This search covers 15 crystals that contain chlorine. The goal is a band gap of 2.71 eV, within 0.20 eV. Candidates are calculated one at a time with LDA in Quantum ESPRESSO.

The table below lists the formation energy of each candidate from earlier calculations.

| candidate | structure | formation energy (eV/atom) |
|---|---|---|
| Mg4AsBrCl4 | Amm2 | -1.55 |
| KLiPb2Cl6 | P4/mmm | -1.35 |
| K5SeCl3 | P-62m | -1.55 |
| CaMoTe2Cl | I-4m2 | -0.63 |
| Os2P2NCl | Pc | -0.11 |
| Rb5SeCl3 | P-62m | -1.54 |
| NaICl2 | R-3m | -1.10 |
| Ba2Cl3F | Pn-3m | -2.99 |
| Rb4CaCd3Cl12 | Im-3m | -1.82 |
| Sr2ClF3 | Pn-3m | -3.62 |
| RbKCl2 | P4/mmm | -2.12 |
| Li5Br2Cl3 | R-3m | -1.94 |
| Sr4Cl7F | P-43m | -2.86 |
| Ba2AsCl | R-3m | -1.80 |
| Cs2TiI4BrCl | Cm | -1.66 |

For crystals that contain chlorine, earlier results link two properties. A higher formation energy mostly comes with a smaller band gap. We pick candidates with this in mind.

Ba2Cl3F is calculated first. Its band gap is 5.28 eV. The last result is too high. We therefore try Rb4CaCd3Cl12, whose formation energy of -1.82 eV/atom is higher. This gives 2.58 eV. The tolerance is met. We have found the crystal we were looking for.